Finding a crystal of a chosen Debye temperature among crystals of space group Pmmm

Target: a Debye temperature of 483 K, within 10 K, among 12 crystals of space group Pmmm. Each candidate is calculated in turn with PET-OMat-S in UPET 0.3.1. Each candidate's mean atomic mass is known from the start. The values are as follows.

| candidate | mean atomic mass (u) |
|---|---|
| Ti2AlSb | 61 |
| Ti4Al7Rh | 40 |
| Mn2Zn4FePt | 78 |
| AlCo2Ni | 51 |
| FeCoNi2Pt4 | 127 |
| KHf2FeO6 | 55 |
| NbCoNiRu | 78 |
| TaCoIrRu | 133 |
| Ti4Al7Pt | 48 |
| Mn3Fe3Ge2 | 60 |
| Zr5HfN6 | 60 |
| YSc2AlN4 | 33 |

Previous results for crystals of space group Pmmm indicate that a higher mean atomic mass mostly comes with a lower Debye temperature. Candidates were chosen with this in mind.

1. The first candidate is FeCoNi2Pt4, with a Debye temperature of 363 K.
2. The value lies below the target. A lower mean atomic mass is therefore sought, and Mn2Zn4FePt, at 78 u, gives 333 K.
3. For Mn2Zn4FePt, the result went the wrong way, contrary to expectation from the mean atomic mass. Other factors evidently play a part. The search is continued. To bring the result up, YSc2AlN4 is calculated next, with a lower mean atomic mass of 33 u. It gives 762 K.
4. From a straight line through the two latest results, a mean atomic mass of about 62 u is expected to meet the target. Ti2AlSb, with 61 u, is nearest among the remaining ones. Result: 327 K.
5. Linear estimate: a mean atomic mass of about 51 u. Nearest remaining candidate: AlCo2Ni, at 51 u. Result: 452 K.
6. A linear estimate from the last two results places the target near a mean atomic mass of 49 u. The closest remaining candidate, Ti4Al7Pt at 48 u, gives 478 K.

The crystal sought has been found.